**Finding the biaxial strain in the (0001) plane for a target phonon-limited hole mobility at 300 K normal to the strained plane in InN (wurtzite)**

The goal is the biaxial strain in the (0001) plane at which InN (wurtzite) has a phonon-limited hole mobility at 300 K normal to the strained plane of 45.89 cm²/(V s), to within 6.00 cm²/(V s). Runs use PBEsol in Quantum ESPRESSO. The mobility also draws on other calculations: HSE06 bands from VASP, and GGA electron–phonon couplings from Quantum ESPRESSO. Only the settings 0, +1.5, +3 and +4.5 % are available for runs.

The first run, at +4.5 %, gives 156.68 cm²/(V s). +3 % is tried next and gives 152.87 cm²/(V s). It was the only direction left, because the first run used an extreme setting and its value was too high.

This moves toward the target without reaching it. Going on to 0 % gives 42.40 cm²/(V s). The result lies within the tolerance, and the search ends after three runs.